## Screening point defects in crystals that contain palladium for a target maximum gap near the Fermi level

The search is for a crystal among 9 point defects in crystals that contain palladium whose maximum gap near the Fermi level is 1.38 eV within 0.04 eV. Calculations with r2SCAN in VASP are done for one candidate at a time.

Earlier calculations provide change in volume per atom for all candidates, as summarised below.

```
candidate  crystal structure                      defect  change in volume (%)
K2PdCl4               P4/mmm  Na-doped, cell of 28 atoms                 −2.30
ThPdSn          half-Heusler                    12.5% As                 −1.08
Sr2PdO3                 Immm   N-doped, cell of 30 atoms                  0.59
PdS                   P4_2/m  In-doped, cell of 32 atoms                  2.27
Na2PdC2                P-3m1   P-doped, cell of 30 atoms                  3.78
Rb2PdCl6               Fm-3m  Ba-doped, cell of 36 atoms                 −2.20
ZrPdSn          half-Heusler   P-doped, cell of 24 atoms                 −1.75
LiZrAlPd               F-43m  Na-doped, cell of 32 atoms                  1.15
ScPdSb          half-Heusler  Sr-doped, cell of 24 atoms                  3.10
```

Previous results on point defects in crystals that contain palladium were used as a guide. For these, a larger change in volume per atom has mostly been accompanied by a smaller maximum gap near the Fermi level. ThPdSn with 12.5% As was calculated first and gives 0.37 eV. This is too low, so a crystal with a smaller change in volume per atom is taken next: Ba-doped Rb2PdCl6, with a change in volume per atom of −2.20 %. It gives 1.41 eV. This is therefore the crystal that was being looked for, with the target of 1.38 eV met within tolerance.